**Search among crystals of three elements for a target mean nearest-neighbour distance**

Among 10 crystals of three elements, one with a mean nearest-neighbour distance of 2.391 Å, within 0.030 Å, is sought. The mean nearest-neighbour distance is calculated for one candidate after another with AM05 in VASP 6.6.1. The mean atomic mass of each candidate is already known and is listed below.

\begin{tabular}{lrr}
\hline
candidate & structure & mean atomic mass (u) \\
\hline
ScAuGe & half-Heusler & 105 \\
WMoN2 & P-3m1 & 77 \\
NiMoSi & half-Heusler & 61 \\
Sc2AlN3 & P3m1 & 26 \\
AlCuRu2 & I-4m2 & 73 \\
CeCu2Ge2 & I4/mmm & 82 \\
SrCd2As2 & P-3m1 & 92 \\
NbMoN2 & P-3m1 & 54 \\
Ta6RhIr & Pm-3 & 173 \\
GaIn3N4 & P-43m & 59 \\
\hline
\end{tabular}

Earlier results for crystals of three elements indicate that a higher mean atomic mass mostly comes with a larger mean nearest-neighbour distance, and the candidates are chosen with this in mind.

For GaIn3N4, taken first, the mean nearest-neighbour distance is found to be 2.042 Å. Too low a value is obtained, so the search moves to a higher mean atomic mass. For SrCd2As2, with 92 u, the result is 2.803 Å. With a straight line through the last two results, the target is placed at a mean atomic mass of about 74 u. Of the candidates left, AlCuRu2 is nearest, at 73 u, and the result is 2.618 Å. Too high a value is obtained, so the search moves to a lower mean atomic mass. For NiMoSi, with 61 u, the result is 2.393 Å. The target value of 2.391 Å is reached with this crystal, after four runs in total.